# Volume per atom among crystals that contain gallium

Task: pick out, from 12 crystals that contain gallium, one with a volume per atom of 21.8 Å³ (within 0.7 Å³). The volume per atom comes from PBEsol runs in VASP, one crystal per run.

The table below gives the known mean atomic mass of each candidate.

```
candidate     structure  mean atomic mass (u)
La2GaP3           P-4m2                 73.41
GaInAs2            Ima2                 83.60
Ga3Au10Sn3           P1                158.44
GaIn3N4            P3m1                 58.78
GaO            P4_2/mnm                 42.86
GaO               P-6m2                 42.86
Al7GaO12             P1                 22.53
MgGaF5               Pm                 27.00
GaCdH5           P4/mmm                 26.74
Ga2Tl       cubic Laves                114.61
Ga8Sb5P3          I-4m2                 78.72
GaInAs2              P1                 83.60
```

Earlier work on crystals that contain gallium helps here. In those crystals, the volume per atom mostly rises as the mean atomic mass rises. So we pick candidates accordingly. GaInAs2 (P1) comes first. Its volume per atom is 25.5 Å³. A lower mean atomic mass should bring the value down. So we try GaIn3N4, at 58.78 u. The result is 14.4 Å³. A straight line through the last two results puts the target at a mean atomic mass of about 75.33 u. Of the candidates left, La2GaP3 comes nearest, at 73.41 u, and it gave 21.9 Å³. This crystal meets the target of 21.8 Å³. The search is complete.